The aim was a density of 6.008 g/cm³ for La (hcp), within 0.010 g/cm³, by adjusting the biaxial strain in the (0001) plane. All runs were r2SCAN calculations in GPAW. I should mention that I'm limited to -0.8, 0, +0.8 and +1.6 %, and runs at any other setting aren't possible.

At 0 %, the starting point, the result was 6.073 g/cm³. Because stretching a crystal usually lowers its density, a value that is too high tells you which side of the range to search. I therefore went to +0.8 % and got 6.003 g/cm³. That falls within the tolerance, so no further runs were needed. Exactly 6.008 g/cm³ would, by interpolation between the runs, correspond to about +0.743 %.